We search 11 crystals of space group P4/mmm that contain hydrogen for a volume per atom of 11.04 Å³, within 0.60 Å³. Each candidate needs its own calculation. These use PBE in VASP. The table below lists the candidates with their known mean atomic mass.

| candidate | mean atomic mass (u) |
|---|---|
| Na3GeBH2 | 22.1 |
| Ti3H2 | 29.1 |
| TiH2Cl | 21.3 |
| AlSnH4 | 25.0 |
| HO | 8.5 |
| BiH4 | 42.6 |
| HgSbH4 | 54.4 |
| CsTlH2 | 84.8 |
| K3TeH | 49.2 |
| RuH4Cl | 23.4 |
| Tl2Sn2H5 | 72.4 |

Among crystals of space group P4/mmm that contain hydrogen, a higher mean atomic mass mostly goes with a larger volume per atom. This is known from earlier results. It guides the choice of candidates. The first candidate is CsTlH2. Its volume per atom comes out as 23.21 Å³. This is too high. So we pick a crystal with a lower mean atomic mass: HgSbH4, with 54.4 u. It gives 18.34 Å³. A straight line through the last two results puts the target at a mean atomic mass of about 8.8 u. Of the remaining candidates, HO comes nearest, with 8.5 u. It gives 5.46 Å³. The last two results give a linear estimate. The target should lie at a mean atomic mass of about 28.4 u. Among those left, Ti3H2 is closest at 29.1 u. It yields 12.07 Å³. A linear estimate from the last two results points to a mean atomic mass near 25.9 u. The closest remaining candidate is AlSnH4 (25.0 u). The result is 11.15 Å³. The search ends with AlSnH4. Its value of 11.15 Å³ meets the target of 11.04 Å³. It took five runs.